**The pressure at which Li2AuSn (F-43m) reaches a given change in volume per atom**

Search for the pressure that brings the change in volume per atom of Li2AuSn (F-43m) to −6.10 %, within 0.30 %. The values are calculated with optB88-vdW in SIESTA. Runs can be made only at 1.5, 3, 4.5 and 6 GPa. Settings in between cannot be run.

A first calculation at 6 GPa yields −7.90 %. The first run used a setting at one end of the range. Its result was too low. Only settings on one side remain. The next run uses 3 GPa and gives −4.41 %. The last two runs define a straight line. It hits the target near 4.5 GPa. The run at 4.5 GPa, the nearest setting, gives −6.21 %. The tolerance is met. The search stops here.